The density of NiPt2IrSi4 (Pm) should come to 11.109 g/cm³, give or take 0.040 g/cm³. We vary the pressure and compute the density with MACE-MPA-0 in MACE. We can only run the calculations at 0, 4, 8 and 16 GPa.

Starting at 8 GPa yields 11.330 g/cm³. Because pressure raises the density, a result that is too high calls for a move toward 4 GPa. That run gives 11.127 g/cm³. The target is met at 4 GPa, with 11.127 g/cm³, after two runs.